For GaAgO2 (P6_3/mmc), I searched for the biaxial strain in the (0001) plane that brings the maximum zone-centre phonon frequency without LO shift to 687 cm⁻¹ ± 1 cm⁻¹. All runs used PET-MAD-S 1.6+D3(BJ) in UPET. Calculations can be carried out at -3.6, -2.4, -1.2 and 0 % and at no other setting.

At -1.2 %, the first result was 694 cm⁻¹. The value is above the target. To find the direction, I tried -3.6 %, which gave 708 cm⁻¹. From a straight line through the last two runs I expected the target near 0.0 %. The run at 0 %, the nearest setting, gave 687 cm⁻¹. The result lies within the tolerance of the target, so no further runs are needed.

For reference, I collect every run from this section below, in the order they were carried out.

| strain (%) | max. phonon at Γ, no LO shift (cm⁻¹) |
|---|---|
| -1.2 | 694 |
| -3.6 | 708 |
| 0 | 687 |